# Search over biaxial strain in the (0001) plane for a target density in Ba2LaTaO6 (R-3)

Goal: a density of 6.991 g/cm³ (within 0.020 g/cm³) for Ba2LaTaO6 (R-3), reached by changing the biaxial strain in the (0001) plane. Calculations were done with PET-OMAD-S in UPET. The possible settings were 0, +1.5, +3 and +4.5 %, and runs were restricted to these.

A first run was made at 0 % and gave 7.109 g/cm³. Because stretching a crystal usually lowers its density and the last result was too high, the next setting followed directly: +1.5 %. Its run gave 6.985 g/cm³. It lay within the tolerance, and the search stopped there.